# Target lattice parameter a for CdCN2 (R-3m): search over share of Cd replaced by Hg

Calculations with PBEsol in SIESTA 5.4.2 are used to determine the share of Cd replaced by Hg at which the lattice parameter a of CdCN2 (R-3m) equals 6.16 Å, within 0.01 Å. Calculations are available only at the following settings: 0, 33.3, 66.7 and 100 %.

A first calculation at 33.3 % gives 6.18 Å. The result exceeds the target. To establish the direction, a second run is made at 0 %. It gives 6.12 Å. Neither 0 % nor 33.3 % gives a result within the tolerance of the target value, although the target of 6.16 Å lies between their results and no setting lies between them. The best available result is 6.18 Å, at 33.3 %. By linear interpolation, the target would be reached near 22 %.